Question: at which biaxial strain in the (001) plane does the density of Cd2SeS (I2_12_12_1) reach 5.246 g/cm³, within 0.010 g/cm³? Calculations with Stillinger-Weber in LAMMPS 22 Jul 2025 answer it. Runs are possible only at -2, -1, 0, +1 and +2 %.

At -1 %, the first result is 5.383 g/cm³. With the value too high, the search turns to 0 %, because stretching a crystal usually lowers its density. The run gives 5.316 g/cm³. By a straight line through the two latest runs, the target falls at about +1.0 %. The closest setting, +1 %, yields 5.253 g/cm³. This lies within the tolerance, so the search ends after three runs.

This table collects the runs described above and keeps their original order.

| strain (%) | density (g/cm³) |
|---|---|
| -1 | 5.383 |
| 0 | 5.316 |
| 1 | 5.253 |